For AlAgSe2 (I-42d), the goal is a mean nearest-neighbour distance of 2.448 Å within 0.003 Å, and PBE calculations in VASP are used to find the pressure that achieves it. Runs were possible at 0, 1.5, 3 and 6 GPa and at no other settings, which limits the question to these points.

Starting at 0 GPa, the calculation returns 2.488 Å.

The value so far was too high. Because pressure usually brings the atoms closer together, the next run used 3 GPa, which gave 2.450 Å.

That is close enough to the target of 2.448 Å, and the search is complete after two runs.